**Reaching a target mean nearest-neighbour distance in Ge2TeSe (single layer) by varying the biaxial strain in its plane**

We want the biaxial strain in its plane at which Ge2TeSe (single layer) has a mean nearest-neighbour distance of 2.6434 Å. A deviation of up to 0.0004 Å is acceptable. The calculations use rev-vdW-DF2 in Quantum ESPRESSO. Only the settings 0, +1.5, +3 and +6 % are open to us.

The first run, at 0 %, gives 2.6453 Å. The first run used an extreme setting. Its value is too high. Only settings on one side remain. The next run uses +3 %. It gives 2.6414 Å. By a linear estimate, the target lies at about +1.5 %. The nearest setting available is +1.5 %, which yields 2.6436 Å. This falls within the tolerance. No further runs are needed.

For reference, the next table gathers all of these runs in the order in which they were done.

```
strain (%)  mean nearest-neighbour distance (Å)
0                                        2.6453
3                                        2.6414
1.5                                      2.6436
```